Finding the strain along [0001] under uniaxial stress at which ScGaO3 (P6_3/mmc) reaches a target volume per atom

At which strain along [0001] under uniaxial stress does the volume per atom of ScGaO3 (P6_3/mmc) reach 11.44 Å³, within 0.01 Å³? This question is answered by calculations with MACE-MPA-0 in MACE. Each run must use one of the following settings: -2, -1, 0, +1 and +2 %.

A first calculation is made at 0 %. The result is 11.37 Å³.

Because the current value is too low and stretching a crystal usually gives it more volume, the setting is moved accordingly. The run at +2 % gives 11.47 Å³.

A straight line through the last two runs reaches the target at about +1.4 %. The nearest available setting is +1 %, which gives 11.42 Å³.

Although the target of 11.44 Å³ lies between the results for +1 % and +2 %, which are adjacent among the available settings, neither is close enough. Setting +1 % comes closest, with 11.42 Å³. Interpolating linearly, the target would be reached at about +1.4 %.